Which of 11 crystals that contain cadmium has a minimum direct gap of 3.2 eV within 0.1 eV? The minimum direct gap is calculated with LDA in Quantum ESPRESSO, one candidate at a time. Structural relaxation was carried out beforehand with PBEsol. Known values of mean atomic mass for the candidates are given below.

```
candidate    structure  mean atomic mass (u)
Zn5CdSe6          P3m1                    76
CdS        zinc blende                    72
Mg3Cd3P4         P-42m                    53
Mg3Cd5O8            Pm                    48
CdSe2O5           C2/c                    44
Cd4Te3Se            Pm                   114
CdCO3             R-3c                    34
Cd4Se3S             Pm                    90
Cd4HgS5             Cm                    81
Zn3CdHgS5          R3m                    67
ZnCdSeS           P3m1                    72
```

Previous results for crystals that contain cadmium link a higher mean atomic mass mostly to a smaller minimum direct gap, and the choice is based on this. For the first candidate, CdS, the minimum direct gap is 0.8 eV. Since the result is too low, we turn to a lower mean atomic mass and take CdCO3 (34 u). It gives 3.6 eV. Linearly, the last two results point to a mean atomic mass of about 39 u. Among the remaining candidates, CdSe2O5 (44 u) is closest. It gives 3.2 eV. This crystal matches the target of 3.2 eV within tolerance and is the one sought, found after three runs.